One of 13 crystals that contain silver with a maximum zone-centre phonon frequency without LO shift of 233.0 cm⁻¹, within a tolerance of 8.0 cm⁻¹, is sought. The candidates are calculated in turn with PET-OMat-S, using UPET. The table below lists the known mean atomic mass of each candidate.

```
candidate          mean atomic mass (u)
Cu2AgRh (Pmm2)                       84
Al2Cu3Ag (P3m1)                      59
Ag2AuSn (P-6m2)                     133
GaCoAgAu (P4mm)                     108
In4CuAg (I422)                      105
CuAgPdSn (F-43m)                     99
MgAgP (P-62m)                        54
CoCu2Ag (R-3m)                       73
ScAgS2 (P3m1)                        54
EuCo3Ag2 (P6/mmm)                    91
Li5AlAgSn (R3m)                      36
ZnAgPt2 (P4/mmm)                    141
Al3Co2Ag (P2/m)                      51
```

Among crystals that contain silver, earlier results indicate that the maximum zone-centre phonon frequency without LO shift is mostly lower where the mean atomic mass is higher. The candidates are selected with this in mind.

For the first candidate, Ag2AuSn, the calculation gives 139.2 cm⁻¹.

To raise the result, a crystal with a lower mean atomic mass is required, and EuCo3Ag2, with 91 u, is selected. It gives 240.0 cm⁻¹.

This crystal meets the target of 233.0 cm⁻¹ within the tolerance and is thus the one that was sought. The search required two runs.